We want the biaxial strain in the (001) plane at which the band gap of WO3 (P-42_1m) reaches 1.874 eV, within 0.030 eV, and we find it with r2SCAN calculations in VASP. The settings we can actually compute are -1.2, 0, +1.2 and +2.4 %, and that is the full list.

At −1.2 %, our first calculation gives 1.242 eV.

Starting at an end of the range, we get a value that is too low. That leaves one direction to search in. +1.2 % comes next and gives 1.866 eV.

This one lands close enough to 1.874 eV, inside the tolerance, and the search ends.